# Which of the crystals of space group P-6 has the wanted maximum zone-centre phonon frequency without LO shift

The aim is to find, among 14 crystals of space group P-6, a crystal whose maximum zone-centre phonon frequency without LO shift is 704 cm⁻¹, to within 20 cm⁻¹. Candidates are calculated one after the other using PET-OMat-S in UPET.

Earlier calculations already give the mean nearest-neighbour distance for every candidate, as listed here.

```
candidate   mean nearest-neighbour distance (Å)
HfTi5O6                                   2.044
Mn3Pd3AsP2                                2.443
Ta2VN3                                    2.060
TaCrN2                                    1.994
ZrWO2                                     2.162
Ru6SiGe2                                  2.434
Sc6SiSnB                                  2.704
Ca2Hg2SeC                                 2.814
Si3Sn3P8                                  2.351
TaAlN2                                    2.027
Si3Pb3N8                                  1.865
Hf6AlBSb                                  2.727
Zr3Si3N8                                  1.844
Al3As8P3                                  2.389
```

The choice here is guided by earlier results for crystals of space group P-6, where a larger mean nearest-neighbour distance has mostly come with a lower maximum zone-centre phonon frequency without LO shift.

1. Starting with Si3Pb3N8, the calculation gives 867 cm⁻¹.
2. That is too high, so the next candidate has a larger mean nearest-neighbour distance: Ta2VN3, with 2.060 Å. It gives 659 cm⁻¹.
3. A straight line through the last two results puts the target at a mean nearest-neighbour distance of about 2.018 Å. Of the candidates left, TaAlN2 comes nearest, at 2.027 Å, and gives 682 cm⁻¹.
4. To bring the value up, a crystal with a smaller mean nearest-neighbour distance is needed. TaCrN2, with a mean nearest-neighbour distance of 1.994 Å, gives 692 cm⁻¹.

That is close enough to 704 cm⁻¹, which makes this the crystal the search was after.